Finding a crystal with a given Debye temperature among crystals of space group Pmmm

The question is which of 10 crystals of space group Pmmm has a Debye temperature of 555.46 K within 8.00 K. To answer it, we calculate the Debye temperature with MACE-MPA-0 in MACE, taking the candidates one by one. From earlier calculations we already know the volume per atom of each candidate, as listed in the following table.

```
candidate    volume per atom (Å³)
HfTi2CrN4                     9.8
CoNi2Pt                      12.3
Ni2PdPt                      13.3
Hf3NbN4                      11.6
Sc2ZrAs2SeS                  22.0
Fe3Ni5Pt4                    13.0
Fe3CoNi8                     11.2
Ca3SnSe4                     27.1
Ti3TaO8                      11.1
Ti2AlCu                      15.2
```

For crystals of space group Pmmm, earlier results suggest that the volume per atom and the Debye temperature tend to move in opposite directions: a larger volume per atom mostly comes with a lower Debye temperature. This helps us choose among the candidates.

1. For the first candidate, CoNi2Pt, the Debye temperature comes to 385.65 K.
2. As the last result is too low, we pick HfTi2CrN4, whose volume per atom of 9.8 Å³ is smaller, and find 551.02 K.

The result lies close enough to the target of 555.46 K, and this crystal is therefore the one sought.